**Setting the net spin moment per atom of Fe3Si (Fm-3m) by thickness of a film with (110) faces**

Task: find the thickness of a film with (110) faces at which the net spin moment per atom of Fe3Si (Fm-3m) reaches 1.816 μB, within 0.010 μB. Calculations use r2SCAN in the unnamed plane-wave code. All geometries come from a prior relaxation with PBE. Results can be obtained only for 4, 5.9, 7.9 and 9.9 Å.

The first run is at 5.9 Å. It gives 1.874 μB. The value is above target. To find the direction, we run at 7.9 Å. Result: 1.811 μB. This falls within the tolerance, and the search is done.